# Searching crystals of space group P-4m2 for a chosen maximum zone-centre phonon frequency without LO shift

Among 10 crystals of space group P-4m2, one was sought with a maximum zone-centre phonon frequency without LO shift of 243.7 cm⁻¹, within 10.0 cm⁻¹. The r2SCAN calculations, run in GPAW 26.7.0, took one candidate at a time. Below are the candidates together with their bulk modulus, as found in earlier calculations.

| candidate | bulk modulus (GPa) |
|---|---|
| MgZn3Se4 | 61.1 |
| ZnCdTe2 | 44.8 |
| ZnCdSe2 | 58.0 |
| CsKMgSe2 | 25.9 |
| Ga2SbAs | 62.4 |
| Ge3C | 106.4 |
| CdZnS2 | 69.4 |
| Al4As3P | 79.8 |
| Si3Ge | 90.7 |
| HgCdSe2 | 51.0 |

Among crystals of space group P-4m2, a higher bulk modulus had mostly gone together with a higher maximum zone-centre phonon frequency without LO shift in earlier results. The search made use of this.

The search began with ZnCdSe2, which gave 196.3 cm⁻¹.

The value was too low, pointing to a higher bulk modulus. The next candidate, Ga2SbAs with 62.4 GPa, gave 248.9 cm⁻¹.

This was the crystal in question, since its value lay within the tolerance of the target.